## Finding the pressure that gives CaTi2GeO6 (Fm-3m) a chosen lattice parameter a

Our question concerns CaTi2GeO6 (Fm-3m): which pressure yields a lattice parameter a of 7.6107 Å within 0.0050 Å? We proceed by running PBEsol calculations in VASP. Calculations are available only at 0, 3, 6 and 9 GPa, so the answer has to be one of these settings.

A first calculation at 0 GPa yields 7.6845 Å.
At present the result is too high. We know that pressure usually shortens the lattice parameters, and this points towards 3 GPa. That setting gives 7.6461 Å.
The linear estimate from the last two runs is about 5.8 GPa. The nearest setting we can use is 6 GPa, giving 7.6101 Å.
Since this is within the tolerance of the target value, the search is complete after three runs.